For ErGa3 (Cu3Au type), the task is to find the pressure at which the density comes to 9.1 g/cm³, give or take 0.1 g/cm³. The runs were done with AM05+U in VASP 6.6.1. One thing to be aware of is that the setting cannot be varied freely. Runs are possible at 0, 5, 10 and 15 GPa and at no other values.

I started at 0 GPa, which gives 8.6 g/cm³. The current result is too low, and pressure raises the density. Putting those two together, the next setting to try was 10 GPa. It gave 9.6 g/cm³. A straight line through the last two runs reaches the target at about 5.0 GPa. The nearest setting available is 5 GPa, which gives 9.1 g/cm³. Since this is within the tolerance, the search is finished, with three runs in total.